We are looking among 10 films that contain sulfur for one with an electron affinity of 4.386 eV, to within 0.080 eV. Each candidate is calculated separately with r2SCAN in GPAW.

Before starting, it helps to have the band gap of each candidate at hand. These values come from earlier calculations:

```
candidate,crystal structure,film,band gap (eV)
Zn3Se2S(100),Cmc2_1,5.9 Å,2.98
KYS2(11-20),R-3m,6.1 Å,2.17
ZnPbSeS(10-10),P6_3mc,3.4 Å,1.75
CsLiS(11-20),P6_3/mmc,6.4 Å,2.35
CdS(11-20),wurtzite,8.3 Å,2.26
OsS2(001),Pa-3,11.2 Å,0.69
Zn3SeS2(11-20),P3m1,7.7 Å,2.79
InCuSeS(010),Cc,8.0 Å,0.94
CdPb2S3(100),Immm,4.0 Å,2.22
MgCdS2(11-20),R-3m,11.4 Å,1.32
```

Earlier results tell us that for films that contain sulfur, the electron affinity is mostly smaller when the band gap is larger. That guides the choice here.

1. The first candidate is KYS2(11-20). Its electron affinity comes out as 2.294 eV.
2. Since we fell short, we look for a smaller band gap. OsS2(001), at 0.69 eV, gives 4.391 eV.

This is close enough to the target of 4.386 eV, and the search ends with this crystal after two runs.